There are 11 crystals that contain aluminium to choose from. We look for one with a maximum atomic spin moment of 3.3 μB, within 0.1 μB. The maximum atomic spin moment is calculated with r2SCAN+rVV10 in the unnamed code, one candidate at a time.

The mean nearest-neighbour distance of each candidate was calculated earlier. The next table gives these values.

| candidate | structure | mean nearest-neighbour distance (Å) |
|---|---|---|
| MnCrAl2Cl4O4 | Fmm2 | 2.027 |
| AlFe2Mo | Heusler | 2.511 |
| TiAl2Ir | I4/mmm | 2.660 |
| AlFeCo2 | Heusler | 2.444 |
| La2AlFeO6 | Fm-3m | 2.050 |
| Cr3AlCd2S8 | R-3m | 2.426 |
| AlIn2Fe3Co6 | Immm | 2.466 |
| Mn6AlNi | Pm-3 | 2.470 |
| Al2CoPd6 | Cm | 2.563 |
| Al2InFe3Co6 | Immm | 2.431 |
| CrAlCl2O2 | Pmm2 | 2.054 |

Among crystals that contain aluminium, a larger mean nearest-neighbour distance mostly goes with a smaller maximum atomic spin moment. This is known from earlier results. It guides the choice of candidates. The first candidate is Cr3AlCd2S8. Its maximum atomic spin moment comes out as 2.8 μB. Too low. We move to a smaller mean nearest-neighbour distance and choose CrAlCl2O2 (2.054 Å). The result is 2.4 μB. The result for CrAlCl2O2 moved away from the target. This goes against the rule of thumb. So the mean nearest-neighbour distance is not all that counts. We continue the search. We are below the target. Next is MnCrAl2Cl4O4, with a smaller mean nearest-neighbour distance of 2.027 Å. Its result is 3.3 μB. With 3.3 μB, MnCrAl2Cl4O4 hits the target. The search ends after three runs.